The aim is to identify, among 9 crystals that contain aluminium, one whose band gap equals 2.91 eV within 0.10 eV. Each candidate is calculated separately in VASP 6.6.1 using PBE+D3(BJ). The table below shows the mean nearest-neighbour distance of each candidate, as obtained in earlier calculations.

| candidate | structure | mean nearest-neighbour distance (Å) |
|---|---|---|
| Al4As2PN | Pmm2 | 2.12 |
| AlSbPN | P3m1 | 2.21 |
| AlGa2B3P3N3 | P-62m | 1.83 |
| NbAlAs2I2 | P2/m | 2.63 |
| AlBiO3 | R-3 | 1.95 |
| ScAlB10N12 | Imm2 | 1.49 |
| GaAlN2 | Amm2 | 1.83 |
| AlPS4 | P-42c | 2.10 |
| Al2B2SbAsN2 | Pmm2 | 1.92 |

Previous results for crystals that contain aluminium suggest that the band gap is mostly smaller when the mean nearest-neighbour distance is larger, and the candidates are chosen accordingly.

The search begins with AlGa2B3P3N3, for which the calculated band gap is 0.23 eV. With the value too low, ScAlB10N12 is chosen next for its smaller mean nearest-neighbour distance of 1.49 Å. The calculation returns 2.96 eV. The result is within the tolerance, and the search ends with this crystal.